Tuning the density of SiSe2 (Ibam) by biaxial strain in the (001) plane

The aim was to find the biaxial strain in the (001) plane at which SiSe2 (Ibam) attained a density of 3.720 g/cm³ within 0.020 g/cm³. Calculations were performed with MACE-MPA-0+D3(BJ) in MACE. Only the settings -3, -1.5, 0, +1.5 and +3 % were available for the calculations.

The search began at 0 %, which gave 3.607 g/cm³. The value obtained so far was too low. Since stretching a crystal usually lowers its density, the search moved to -3 %, which gave 3.814 g/cm³. A straight line through the last two runs reached the target at about -1.6 %. The nearest available setting, -1.5 %, gave 3.708 g/cm³. This value fell within the tolerance, so the search was concluded after three runs.

The runs described above were made in the order shown below.

\begin{tabular}{lr}
\hline
strain (\%) & density (g/cm³) \\
\hline
0 & 3.607 \\
-3 & 3.814 \\
-1.5 & 3.708 \\
\hline
\end{tabular}